**Search for a wanted mean nearest-neighbour distance among crystals of two elements**

We look for a crystal with a mean nearest-neighbour distance of 2.123 Å, within 0.040 Å, among 14 crystals of two elements. Candidates are calculated one at a time with PBEsol, using GPAW 26.7.0. For each candidate, the mean atomic mass is already known and is given in the following table.

```
candidate	mean atomic mass (u)
CoAs2 (Pnnm)	70
CaBi2 (Cmcm)	153
Pt3Si2 (Cmcm)	128
SrSi2 (P4_132)	48
NbAs2 (I4/mmm)	81
Co2B (I4/mcm)	43
SrGa4 (I4/mmm)	73
In3Ge (Fm-3m)	104
RhSn (NiAs type)	111
LaSc3 (Cu3Au type)	68
Co2As (P4/nmm)	64
Ba5P4 (Pnma)	90
GaAs (Pa-3)	72
Ni2Cu3 (Immm)	62
```

Since earlier results for crystals of two elements mostly pair a higher mean atomic mass with a larger mean nearest-neighbour distance, the mean atomic mass of each candidate serves as a guide to its mean nearest-neighbour distance.

A first calculation for NbAs2 gives a mean nearest-neighbour distance of 2.751 Å. This is too high, so the next candidate has a lower mean atomic mass: Co2B, whose mean atomic mass is 43 u. It gives 2.105 Å. The result lies within the tolerance, which makes this the crystal the search set out to find.